We asked at which pressure the minimum optical phonon frequency of MoSi2 (I4/mmm) reaches 282 cm⁻¹, to within 1 cm⁻¹, and answered this with PBEsol calculations in VASP. Runs could be performed only at 0, 1.5, 3, 4.5 and 6 GPa.

Starting at 0 GPa, we obtain 278 cm⁻¹.

Because the first run was made at an extreme setting and its value came out too low, the search can move in one direction only. With 3 GPa, the result is 286 cm⁻¹.

Fitting a straight line to the last two points gives an estimate of about 1.5 GPa. The next run is at the nearest available setting, 1.5 GPa, and gives 282 cm⁻¹.

With this, the target of 282 cm⁻¹ is met within the tolerance, and the search is finished after three runs.